### Searching crystals with the cubic perovskite structure that contain oxygen for a target Debye temperature

Which of 13 crystals with the cubic perovskite structure that contain oxygen has a Debye temperature of 643.39 K, within 20.00 K? The Debye temperature is calculated for one candidate at a time. The calculations use MACE-MPA-0 in MACE.

For each candidate, the mean atomic mass is known in advance. It is shown below.

| candidate | mean atomic mass (u) |
|---|---|
| YAlO3 | 32.78 |
| ZrCdO3 | 50.33 |
| BaTaO3 | 73.26 |
| CaTaO3 | 53.80 |
| HfPbO3 | 86.74 |
| SrSiO3 | 32.74 |
| LaAlO3 | 42.78 |
| AlGaO3 | 28.94 |
| CaTiO3 | 27.19 |
| CsSbO3 | 60.53 |
| ScAlO3 | 23.99 |
| TiInO3 | 42.14 |
| RbAsO3 | 41.68 |

Earlier results cover crystals with the cubic perovskite structure that contain oxygen. In them, the Debye temperature is mostly lower where the mean atomic mass is higher. This helps decide which candidate to try. CaTaO3 is calculated first. The result is 409.97 K. The value falls short. So the search moves to a lower mean atomic mass. Next is CaTiO3, with 27.19 u. It yields 747.32 K. Use a straight line through the two latest results. It suggests a mean atomic mass of about 35.39 u. The nearest candidate left is YAlO3, at 32.78 u. It gives 744.89 K. That is too high. So the next crystal should have a higher mean atomic mass. The choice is LaAlO3, with a mean atomic mass of 42.78 u. It gives 652.58 K. This is the crystal we were looking for.